We want to find, among 11 films that contain oxygen, one with an ionisation energy of 8.170 eV, give or take 0.100 eV. Candidates are calculated one after another with AM05 in SIESTA 5.4.2. For the structures, we used geometries relaxed with PBE.

Earlier calculations provide the band gap for every candidate, shown here.

```
candidate,crystal structure,film,band gap (eV)
ZnSiO3(100),C2/m,11.8 Å,1.30
Al4GeO8(001),C2/m,7.6 Å,1.54
Al2O3(0001),R-3c,4.4 Å,3.54
MgZnO2(100),C2/m,6.4 Å,2.28
TiO2(001),Pnma,9.0 Å,2.41
Ba2LaNbO6(010),C2/m,12.3 Å,3.03
ZrO2(100),Pca2_1,5.3 Å,3.70
Li2PdO2(010),Immm,7.6 Å,0.74
Zr3HfO8(001),Immm,10.4 Å,2.58
HfO2(010),P2_1/c,10.4 Å,2.27
SiO2(110),I-4,12.5 Å,3.89
```

Among films that contain oxygen, a larger band gap has mostly gone with a higher ionisation energy in earlier results. We use this to choose the next candidate. For ZnSiO3(100), the first candidate, the calculated ionisation energy is 6.225 eV. Since the value is too low, a crystal with a larger band gap comes next. That is Zr3HfO8(001), at 2.58 eV, and it yields 6.789 eV. The value falls short of the target, which points to a larger band gap. The next candidate is Al2O3(0001), with 3.54 eV, giving 5.658 eV. Contrary to the rule of thumb, Al2O3(0001) takes us further from the target. The band gap evidently does not decide everything, and we carry on. Since the value is too low, a crystal with a larger band gap comes next. That is SiO2(110), at 3.89 eV, and it yields 8.145 eV. That matches the target of 8.170 eV, and the search stops after four runs.